Aim: a crystal among 10 films with (010) faces that contain phosphorus with a work function of 4.502 eV, within 0.030 eV. Method: PBEsol in GPAW 26.7.0, one candidate at a time.

Known values of the mean nearest-neighbour distance, from earlier calculations, for each candidate:

```
candidate       crystal structure    film  mean nearest-neighbour distance (Å)
ZrRuP(010)                   Pnma   7.7 Å                                 2.46
AlB3As2P2(010)                 Cm   5.1 Å                                 2.02
TaNbP4(010)                    Cm   9.7 Å                                 2.40
AlB2AsP2(010)                Imm2   5.2 Å                                 2.07
TaNb3AsP3(010)                 Cm   5.0 Å                                 2.44
AlIn2Sb2P(010)               Imm2   6.6 Å                                 2.62
Ta2AsP(010)                  Imm2  10.2 Å                                 2.51
Co2AsP(010)                Pmn2_1  10.4 Å                                 2.24
WP2(010)                   Cmc2_1   5.6 Å                                 2.30
TaNbP2(010)                  Pmm2  14.9 Å                                 2.48
```

Earlier results for films with (010) faces that contain phosphorus show that those with a larger mean nearest-neighbour distance mostly have a smaller work function. I use this to guide the choice of the next candidate.

Run 1: ZrRuP(010), with a work function of 4.177 eV. With the result below the target, I go to a smaller mean nearest-neighbour distance and calculate WP2(010) (2.30 Å). It gives 5.056 eV. A straight line through the last two results puts the target at a mean nearest-neighbour distance of about 2.40 Å. Among the remaining candidates, TaNbP4(010) comes nearest (2.40 Å). It gives 4.519 eV. This is the crystal sought. The search is complete.